For ZrTiO4 (Pmma), the electronic permittivity depends on the biaxial strain in the (001) plane. The search seeks an electronic permittivity of 5.486, within 0.004. The calculations use VASP with PBEsol. The possible settings are -4.5, -3, -1.5 and 0 %. Values between them were not calculated.

The first run, at 0 %, gives 5.516. A result that is too high at an extreme setting leaves settings on one side only. The search therefore continued with -1.5 %. This run gave 5.488. This is close enough to the target. The search took two runs in all.